The volume per atom of SiGe2C (Pmm2) is to reach 17.1 Å³, within 0.1 Å³, by a suitable choice of pressure. Calculations with PET-OMat-S in UPET find it. Runs are possible only at 0, 2.5, 5 and 7.5 GPa.

Start at 7.5 GPa: the result is 15.9 Å³.

With the value too low and given that pressure lowers the volume per atom, the search moves to 5 GPa. Result: 16.3 Å³.

Drawing a straight line through the last two points puts the target near 0.0 GPa. We run the nearest setting, 0 GPa, and get 17.1 Å³.

This matches 17.1 Å³ within the tolerance, which ends the search.